### Adjusting thickness of a film with (11-20) faces to reach a chosen mean nearest-neighbour distance for Cd2TeSe (R3m)

We want the thickness of a film with (11-20) faces that brings the mean nearest-neighbour distance of Cd2TeSe (R3m) to 2.6101 Å, give or take 0.0020 Å. Calculations with PBEsol, run in GPAW, are used to find it. We can run at 4.5, 6.7, 8.9 and 11.1 Å and at no other settings.

Starting at 8.9 Å, the result is 2.6351 Å. Too high so far. A second run at 11.1 Å is needed to see which way to move. Result: 2.6410 Å. The last step went the wrong way, so the next run is at 6.7 Å, on the other side. It gives 2.6330 Å. Going the right way, though not yet far enough. At 4.5 Å the result is 2.6098 Å. That is near enough to 2.6101 Å. Search finished after four runs.